## Tuning the mean nearest-neighbour distance of MgCu3O4 (P-43m) through the pressure

For MgCu3O4 (P-43m), where does the mean nearest-neighbour distance hit 1.946 Å, to within 0.003 Å, as we vary the pressure? We find out with CHGNet 0.3.0 in the chgnet package. Keep in mind, though, that runs are possible at 0, 4, 8, 12 and 16 GPa and nowhere in between.

Our opening run at 0 GPa yields 1.970 Å. What we have so far is too high. Physics helps here: pressure usually brings the atoms closer together. Following that, the next setting is 4 GPa, and it gives 1.946 Å. That is within the tolerance of the target, so the search stops here.